The aim here is to find the strain along [11-20] under uniaxial stress at which CdH2O2 (P-3m1) attains a volume per atom of 9.432 Å³, to within 0.006 Å³. The answer comes from calculations with LDA, run in CP2K. Calculations are available only at the following settings: 0, +1.5, +3 and +4.5 %.

A first calculation at +1.5 % yields 9.342 Å³. It is well established that stretching a crystal usually gives it more volume. As the current result was too low, the setting +3 % was the sensible next choice, and it returned 9.385 Å³. Drawing a straight line through the last two points places the target near +4.6 %. The run is made at +4.5 %, the nearest possible setting, and returns 9.429 Å³. This meets the target within the tolerance, and three runs were needed in all.